Among 9 crystals of space group Cm, the aim is a volume per atom of 7.1 Å³ within 0.8 Å³. Candidates are calculated one after another with LDA in VASP. Below, each candidate appears with its known mean atomic mass.

| candidate | mean atomic mass (u) |
|---|---|
| Ga6SbN5 | 50.8 |
| LaYO3 | 55.2 |
| Al3B5As8 | 45.9 |
| AlIn3Sb4 | 107.3 |
| ZnCd2SeS2 | 72.2 |
| Ta4NbMoC6 | 82.1 |
| SiGePb2O6 | 61.1 |
| Al3In3Sb5P | 88.8 |
| AlB5N6 | 13.8 |

For crystals of space group Cm, earlier results point to a trend: a higher mean atomic mass mostly comes with a larger volume per atom. The choice of candidates follows it. The first candidate is AlIn3Sb4, with a volume per atom of 32.3 Å³. With the value above the target, AlB5N6 is tried next for its lower mean atomic mass of 13.8 u. The result is 6.5 Å³. This is the crystal that was looked for, and the search ends here.